To answer at which share of N replaced by S the lattice parameter b of SiGeN2O (P2_1) reaches 5.093 Å within 0.010 Å, runs with PBEsol in Quantum ESPRESSO 7.5 are carried out. Only the settings 0, 8.33, 12.5 and 25 % were available for the runs.

Starting at 25 %, the calculation gives 5.249 Å. A value that is too high at an end of the range leaves just one direction to go. So the search moves to 8.33 %. This run gives 5.055 Å. Linear estimation from the last two runs gives about 11.6 %. Of the available settings, 12.5 % lies nearest, and it yields 5.096 Å. With this value inside the tolerance, the search is complete after three runs.